Selection of point defects in crystals that contain nitrogen by substitution energy

PBEsol calculations in the unnamed code are used to find, among 9 point defects in crystals that contain nitrogen, one with a substitution energy of 4.1 eV. A result within 0.2 eV counts as a match. Candidates are calculated one by one. Earlier calculations give the change in volume per atom of each candidate. They are listed below.

<table>
<tr><th>candidate</th><th>crystal structure</th><th>defect</th><th>change in volume (%)</th></tr>
<tr><td>Hf4TiC2N3</td><td>R3m</td><td>Bi-doped, cell of 30 atoms</td><td>2.5</td></tr>
<tr><td>Sc2Al2InN5</td><td>R3m</td><td>Ge-doped, cell of 40 atoms</td><td>-1.3</td></tr>
<tr><td>ZrHfTiN3</td><td>Imm2</td><td>C-doped, cell of 30 atoms</td><td>0.5</td></tr>
<tr><td>In2AsN</td><td>P3m1</td><td>C-doped, cell of 36 atoms</td><td>-0.2</td></tr>
<tr><td>AcN</td><td>wurtzite</td><td>C-doped, cell of 48 atoms</td><td>-0.1</td></tr>
<tr><td>MgCN2</td><td>R-3m</td><td>In-doped, cell of 64 atoms</td><td>1.8</td></tr>
<tr><td>KMgScN2</td><td>P-4m2</td><td>In-doped, cell of 40 atoms</td><td>2.7</td></tr>
<tr><td>Sc3InN2</td><td>P6_3/mmc</td><td>As-doped, cell of 36 atoms</td><td>3.6</td></tr>
<tr><td>BaHfN2</td><td>P4/nmm</td><td>Ti-doped, cell of 32 atoms</td><td>-1.4</td></tr>
</table>

For point defects in crystals that contain nitrogen, the change in volume per atom and the substitution energy mostly rise together. Earlier results show this. The choice of the next candidate follows it. The first run is for C-doped AcN. Its substitution energy is 3.7 eV. This is too low. A crystal with a larger change in volume per atom is next: In-doped MgCN2, with 1.8 %. It gives 4.1 eV. That is close enough to 4.1 eV. This crystal is the one looked for.